Target: a transverse speed of sound of 1.55 km/s, within 0.02 km/s, among 17 crystals that contain cadmium. Calculations are PET-OMat-S in UPET, one candidate per run. The mean nearest-neighbour distance for every candidate is known from previous runs. Here they are:

```
candidate,structure,mean nearest-neighbour distance (Å)
MgCd3Se2S2,Cmm2,2.55
ZnCd2Hg2S5,Imm2,2.52
Cd5Hg3SeS7,R3m,2.59
Cd4Hg2Se5S,P3m1,2.66
ZnCd3Se3S,R3m,2.51
Cd6Te5Se,Cm,2.81
Mg6CdTe4Se3,R3m,2.70
CdTe,R3m,2.87
Cd3CoSe4,Amm2,2.54
ZnCd5Se4S2,P3m1,2.59
Cd2Hg3Te4Se,Cm,2.81
Cd4Te2SeS,C2/m,2.87
CdPbSe2,R-3m,2.94
CdS,zinc blende,2.57
Zn2Cd2Te3Se,P3m1,2.68
ZnBeCd3Te4Se,C222,2.61
CdCo6Hg2Si3,Cmmm,2.46
```

For crystals that contain cadmium, earlier results suggest that when the mean nearest-neighbour distance is larger, the transverse speed of sound is mostly lower. That guides my next pick.

First run: Zn2Cd2Te3Se, with a transverse speed of sound of 1.71 km/s. Too high. I moved to Cd6Te5Se, whose mean nearest-neighbour distance is larger (2.81 Å), and got 1.55 km/s. Good enough: this crystal meets the target, and it took two runs.